The volume per atom of HfN (rock salt) is to be brought to 11.0 Å³, with a tolerance of 0.1 Å³, by varying the biaxial strain in the (001) plane. All values are obtained from optB88-vdW calculations in CP2K. Only a limited set of settings is available for the calculations, namely -2.4, -1.2, 0, +1.2 and +2.4 %.

At 0 %, the calculation yields 11.5 Å³. It is known that stretching a crystal usually gives it more volume. With the current value too high, the setting is therefore moved to -1.2 %, and 11.3 Å³ is obtained. The linear estimate from the last two runs is about -3.0 %. Since -2.4 % is the nearest available setting, it is chosen, and it gives 11.1 Å³. The required value, 11.0 Å³, is reproduced within the tolerance, and the search is concluded.